# Finding the biaxial strain in the (001) plane that gives GaP (zinc blende) a wanted in-plane stress

At which biaxial strain in the (001) plane does the in-plane stress of GaP (zinc blende) reach -1.300 GPa, within 0.200 GPa? To answer this, calculations with r2SCAN in VASP 6.6.1 are run at several settings. In answering it, we can draw only on calculations at -1.6, -0.8, +0.8 and +1.6 %, the settings at which runs are possible.

A first calculation at +1.6 % returns 2.319 GPa.

The result up to this point is too high. It is known that more stretching needs more tensile stress, so the setting has to be shifted accordingly, and with -0.8 % the calculation gives -1.244 GPa. Since this is within the tolerance, no further runs are needed, and the search ends after two runs.